**A crystal with a set band gap among crystals that contain selenium**

Which of 14 crystals that contain selenium has a band gap of 0.42 eV, within 0.10 eV? The band gap is calculated for one candidate at a time, with HSEsol in VASP. Before these calculations, the geometries were relaxed with PBE.

The mean atomic mass is already known for every candidate:

```
candidate	mean atomic mass (u)
Zn3Cd4Te6Se (R3m)	106
Cd2SeS (Pm)	84
Sb2Te2Se (P2_1/m)	116
K2SeBr6 (I4/mmm)	71
MgHgTeSe (Pmm2)	108
Hg6Te2SeS3 (P31m)	136
MgPbSe2 (I4/mcm)	97
MgZnSeS (P3m1)	50
ZnSe (wurtzite)	72
Zr3TiSe8 (Amm2)	79
Zn2TeSe (P-6m2)	84
Hg2Pb3Se2S3 (R3m)	128
Cd4Te3Se (P-43m)	114
Zr4SeS7 (R3m)	56
```

The search relies on earlier results for crystals that contain selenium. In these, the band gap is mostly smaller where the mean atomic mass is higher. First: Hg6Te2SeS3. Result: 0.00 eV. The result is below the target. Sb2Te2Se has a lower mean atomic mass (116 u) and is tried next. It gives 0.54 eV. That is too high. Next comes a crystal with a higher mean atomic mass: Hg2Pb3Se2S3, at 128 u. It gives 0.39 eV. This crystal fits. The search is complete after three runs.